The defect formation energy of 12 point defects in crystals that contain germanium is not yet known. One with 2.249 eV, within 0.100 eV, is wanted. They are calculated one at a time with PBEsol in GPAW.

The table below gives the maximum shift of a host atom of each candidate, taken from earlier calculations.

```
candidate	crystal structure	defect	max. shift of a host atom (Å)
ZnGeAs2	R3m	As-on-Ge antisite, cell of 28 atoms	0.10
Ge	diamond	Ge vacancy, cell of 53 atoms	0.43
GeTe	Cm	Ge-on-Te antisite, −1.6% biaxial strain in the (10-10) plane, cell of 32 atoms	0.31
CoGe	P2_13	Ge vacancy, cell of 31 atoms	0.14
Ge5Sn	Cm	Sn vacancy (site 2 of 2), cell of 35 atoms	0.81
Si5Ge2	Cm	Ge-on-Si antisite (site 9 of 10), cell of 28 atoms	0.04
Si2Ge5C	P3m1	Ge vacancy (site 3 of 5), cell of 31 atoms	0.48
SiGe5	Imm2	Ge vacancy (next to 3 Ge and 1 Si), cell of 29 atoms	0.51
Si7Ge3Sn2	P3m1	Ge-on-Si antisite (site 7 of 7), cell of 36 atoms	0.05
Si3Ge7	R3m	Li interstitial, cell of 31 atoms	0.10
SiGe7	Cmm2	Ge vacancy (site 4 of 5), cell of 31 atoms	0.44
MoSiGe	I4mm	Si vacancy, cell of 26 atoms	0.19
```

Earlier results for point defects in crystals that contain germanium show that a larger maximum shift of a host atom mostly goes with a higher defect formation energy. This guides the choice among the candidates.

The first calculation, for the Ge-on-Si antisite in Si5Ge2, gives -0.032 eV.

Since this falls short of the target, the search moves to a larger maximum shift of a host atom. The Ge vacancy in SiGe5 has 0.51 Å and gives 2.720 eV.

The linear estimate from the last two results is a maximum shift of a host atom of about 0.43 Å. Among the remaining candidates, the Ge vacancy in Ge is nearest, with 0.43 Å. The result is 2.133 eV.

A straight line through the last two results reaches the target at a maximum shift of a host atom near 0.45 Å. The closest candidate still left is the Ge vacancy in SiGe7 (0.44 Å), which gives 2.251 eV.

This crystal is the one sought. No further candidates need checking.